Here the goal is a density of 14.04 g/cm³ for Ta3CN2 (Amm2), to within 0.01 g/cm³, by adjusting the biaxial strain in the (001) plane. I did the calculations with MACE-MPA-0 in MACE. My runs are limited to -1.5, -1, -0.5 and 0 %, with nothing in between.

At 0 % the first calculation gives 14.01 g/cm³.
So far the value is too low. We know that stretching a crystal usually lowers its density, so the next setting I tried was -0.5 %. It gave 14.04 g/cm³.
That meets the target within the tolerance, after two runs.